Here, 17 chlorine-doped crystals are candidates for a substitution energy of -0.98 eV, with a tolerance of 0.20 eV. Their substitution energies are calculated singly with SevenNet-0, run in SevenNet, until one fits.

Each candidate's distance to the site's neighbours is known from earlier work of this kind and is shown in the following table.

```
candidate  crystal structure                      defect  mean distance to neighbours (Å)
MgPt5P                P4/mmm  Cl-doped, cell of 28 atoms                           2.5935
MgZnO2                  C2/m  Cl-doped, cell of 32 atoms                           2.4003
InCuSe2                I-42d  Cl-doped, cell of 32 atoms                           2.9374
Be3CuO4                 Amm2  Cl-doped, cell of 32 atoms                           2.1510
YScSiO5                   C2  Cl-doped, cell of 32 atoms                           2.0865
Zr5S8                   R-3m  Cl-doped, cell of 52 atoms                           2.7407
ZrHf2NbN4               Cmmm  Cl-doped, cell of 32 atoms                           2.4946
ZnS              zinc blende  Cl-doped, cell of 32 atoms                           2.5450
Cd2As2O7                C2/m  Cl-doped, cell of 33 atoms                           2.9581
NbNO                  P2_1/c  Cl-doped, cell of 24 atoms                           2.4111
TiO2                    Pbcn  Cl-doped, cell of 24 atoms                           2.3606
Cs3TaO8                I-42m  Cl-doped, cell of 24 atoms                           2.5485
Mn6Ni16P7              Fm-3m  Cl-doped, cell of 29 atoms                           2.3131
InCu3O2                 R-3m  Cl-doped, cell of 24 atoms                           2.4889
Zr3TiO8                I-42m  Cl-doped, cell of 24 atoms                           2.5903
Cu4O3               I4_1/amd  Cl-doped, cell of 28 atoms                           2.1240
Pb2SeS                  R-3m  Cl-doped, cell of 28 atoms                           3.2285
```

For chlorine-doped crystals, earlier work suggests a general tendency: where the distance to the site's neighbours is larger, the substitution energy is mostly lower. The search makes use of this.

1. Calculated first, Cl-doped Zr3TiO8 has a substitution energy of 3.35 eV.
2. The last result lies above the target, which points to a crystal with a larger distance to the site's neighbours. Cl-doped Pb2SeS, at 3.2285 Å, produces -0.90 eV.

That matches the target of -0.98 eV, so this crystal is the one being looked for.